Selecting from crystals that contain potassium by band gap

Question: which of 10 crystals that contain potassium has a band gap of 1.68 eV, within 0.07 eV? The band gap is calculated one candidate at a time with PBEsol in GPAW. Earlier calculations give the formation energy of each candidate:

| candidate | structure | formation energy (eV/atom) |
|---|---|---|
| KAg3Se2 | C2/m | −0.395 |
| KYSn2O6 | I-42m | −2.160 |
| CsKPdCl4 | Imma | −1.443 |
| K2Cu2Br3Cl3 | Cm | −1.056 |
| KLaTiBiO6 | F-43m | −2.268 |
| Cs3KPd2Cl8 | Fmmm | −1.456 |
| K2CuBiI6 | Fm-3m | −0.914 |
| KBiS2 | R-3m | −0.838 |
| RbK3Bi8 | P-4m2 | −0.311 |
| KF | rock salt | −2.712 |

The choice of candidates follows a trend seen earlier for crystals that contain potassium. Those with a higher formation energy mostly have a smaller band gap. Starting with K2CuBiI6: 0.18 eV. To bring the value up, Cs3KPd2Cl8 is chosen for its lower formation energy (−1.456 eV/atom). Result: 1.69 eV. This crystal is the one that was looked for, and the search ends.